# Which of the crystals that contain aluminium meets the minimum direct gap requirement

This memo describes a search among 17 crystals that contain aluminium for a crystal whose minimum direct gap is 4.406 eV, within 0.200 eV. Each candidate is calculated in turn with TASK in GPAW 26.7.0. The structures used here come from an earlier relaxation with PBE. Each candidate's mean atomic mass is already available and is shown in the table below.

```
candidate       structure  mean atomic mass (u)
AlGaIn2As2P2           Pm                    67
GaAl3N4              P3m1                    26
GaAlN2                R3m                    31
AlP           zinc blende                    29
AlGaIn2S6              R3                    52
Al3Sb2As             P3m1                    67
GaAlSb2               R3m                    85
GaAlAs2               R3m                    62
ZnAl2O4            spinel                    26
VAlO4               I-4m2                    24
GaAlP2              P-4m2                    40
NbAlO4              P-4m2                    31
CsAlO2              Fd-3m                    48
Al2Ga2AsP3             Cm                    45
GaAlP2                R3m                    40
NaAlO2              Fd-3m                    20
AlGaSbAs              R3m                    73
```

The selection is guided by a trend seen in earlier results for crystals that contain aluminium: a higher mean atomic mass mostly comes with a smaller minimum direct gap.

Starting with VAlO4, the calculated minimum direct gap is 1.183 eV. This is too low, so the next candidate has a lower mean atomic mass: NaAlO2, whose mean atomic mass is 20 u. It gives 4.525 eV. That value is close enough to 4.406 eV, so this crystal is the one sought, found after two runs.